We want to know at which pressure the band gap of Sr2ZrTiO6 (Amm2) reaches 2.78 eV, within 0.01 eV. We answer this with LDA+U calculations in SIESTA. Before these calculations, all structures were relaxed with a different method, PBEsol. Runs are available at 0, 2, 4 and 6 GPa and at no other settings.

At 0 GPa, the starting point, the calculation yields 2.91 eV. With the first run at a limit of the range and its value too high, the remaining choices all lie on one side. The run at 2 GPa yields 2.88 eV. Since the last step helped but did not go far enough, we move on in the same direction to 6 GPa. The result is 2.78 eV. This is within the tolerance, so the search is complete.